Which of 14 crystals that contain germanium has a band gap of 6.289 eV, within 0.200 eV? The band gap is calculated with G0W0@r2SCAN in VASP, one candidate at a time. All crystal structures are those relaxed with r2SCAN before the present runs. Known values of mean atomic mass for all candidates:

| candidate | structure | mean atomic mass (u) |
|---|---|---|
| TiGeO4 | F-43m | 31 |
| BeGeAs2 | I-42d | 58 |
| TiGe3O8 | P-4m2 | 33 |
| Hf2GeN4 | P-3m1 | 69 |
| TiNiGe | half-Heusler | 60 |
| GeO2 | Fd-3m | 35 |
| Ga2GeSe | I-42d | 73 |
| Si4Ge | C2/m | 37 |
| Ga4SiGeSe2 | I-4 | 67 |
| Ti3GeO8 | P-4m2 | 29 |
| HfSi2GeO8 | Pm | 36 |
| Ba2ZrGeO6 | Fm-3m | 53 |
| BeCu2GeTe2Se2 | C2 | 78 |
| Si2GeSn3N8 | Cm | 43 |

Among crystals that contain germanium, a higher mean atomic mass has mostly gone with a smaller band gap in earlier results. The choice of the next candidate relies on this, within crystals that contain germanium only.

1. Starting with BeGeAs2, the calculated band gap is 1.380 eV.
2. The next candidate, Ti3GeO8, has a lower mean atomic mass of 29 u and gives 6.198 eV.

The value lies within the tolerance, so this crystal is the answer to the search.